Pressure and the volume per atom of Hf3TiO8 (Pmmm)

Sought here is the pressure at which Hf3TiO8 (Pmmm) attains a volume per atom of 10.189 Å³, within 0.008 Å³, as calculated with r2SCAN in VASP 6.6.1. Only the following settings are available for the runs: 0, 1.5, 3 and 4.5 GPa.

A first run at 0 GPa results in 10.298 Å³. So far the value is too high. Since pressure lowers the volume per atom, the next setting lies on the side that corrects this, and 1.5 GPa gives 10.243 Å³. A straight line through the last two runs reaches the target at about 3.0 GPa. The nearest available setting is 3 GPa, which gives 10.189 Å³. That is close enough to 10.189 Å³, so the search stops after three runs.